At which pressure does BiFeO3 (R3c) have a lattice parameter c of 13.307 Å? We accept a deviation of 0.030 Å. The calculations use PBEsol in the unnamed plane-wave code. The available settings are 0, 2.5, 5, 7.5 and 10 GPa. No other values can be used.

The first run is at 0 GPa. It gives 13.648 Å. With 2.5 GPa we get 13.472 Å. We chose this setting because the last value was too high and pressure usually shortens the lattice parameters. A straight line through the last two points crosses the target near 4.8 GPa. The closest setting we can run is 5 GPa. It gives 13.315 Å. This is within the tolerance, so the search ends.